A density of 3.4 g/cm³ is wanted, within 0.2 g/cm³. The candidates are 11 crystals that contain arsenic. Each is calculated in turn, with PBEsol in VASP.

Known values of mean atomic mass are given for all candidates in the following table.

\begin{tabular}{lr}
\hline
candidate & mean atomic mass (u) \\
\hline
BaCu2AsP (I4mm) & 74 \\
GaSbAsN (P3m1) & 70 \\
LaRhAs (I4\_1md) & 106 \\
Co8AsP3 (Pm) & 53 \\
Si2As3PO14 (P1) & 27 \\
Al3InAs2N2 (P-4m2) & 47 \\
Ce2GaSb4As (I4mm) & 114 \\
Al2Ga2Sb3As (Cm) & 79 \\
CaLi2MgAsPO8 (P3) & 22 \\
GaB5As3N3 (Cm) & 33 \\
LiAsSe2 (R3m) & 60 \\
\hline
\end{tabular}

The choice is guided by earlier results for crystals that contain arsenic. In these, a higher mean atomic mass mostly went with a higher density.

The first choice is BaCu2AsP, with a result of 6.4 g/cm³.

The result is too high. A lower mean atomic mass is therefore sought. CaLi2MgAsPO8 is chosen (22 u), and it gives 3.4 g/cm³.

This is the crystal that was looked for, and the search ends.